Out of 10 crystals that contain silicon, the search looks for one with a minimum direct gap of 6.121 eV ± 0.200 eV. Each candidate is calculated in turn with WC in FLEUR MaX-R8.1. The crystal structures were relaxed beforehand with PBEsol.

The mean atomic mass of each candidate is already known and is listed below.

```
candidate,mean atomic mass (u)
CdSiAs2 (I-42d),72.6
SiSnC2 (P-4m2),42.7
SiO2 (P3_121),20.0
SiGeSn2O8 (Cmmm),38.8
Si3N4 (P6_3/m),20.0
Si4PbC5 (I-4m2),38.0
SiSnC2 (P3m1),42.7
Hf3SiO8 (P-4m2),57.6
HfPdSi (half-Heusler),104.3
SiGe5 (P3m1),65.2
```

The choice of candidate is guided by earlier results for crystals that contain silicon: where the mean atomic mass is higher, the minimum direct gap is mostly smaller.

For SiGe5, the first crystal calculated, the minimum direct gap is 0.216 eV.

This result is too low. A crystal with a lower mean atomic mass is therefore next. This is SiO2, with a mean atomic mass of 20.0 u. It gives 6.059 eV.

As the result falls within the tolerance, this crystal is the one the search was for.